The task is to find the strain along [100] under uniaxial stress at which Cu4O3 (I4_1/amd) has a volume per atom of 11.80 Å³, within 0.01 Å³, using r2SCAN in the unnamed plane-wave code. Calculations are available only at the following settings: -1.5, -0.75, 0, +0.75 and +1.5 %.

Starting at 0 %, the value comes out as 11.84 Å³. The result is too high, and because stretching a crystal usually gives it more volume, the next setting is -1.5 %. It yields 11.75 Å³. Drawing a straight line through the last two results puts the target near -0.67 %. At -0.75 %, the nearest setting, the value is 11.80 Å³. The result meets the target of 11.80 Å³ within the tolerance, so no further run is needed. The search took three runs.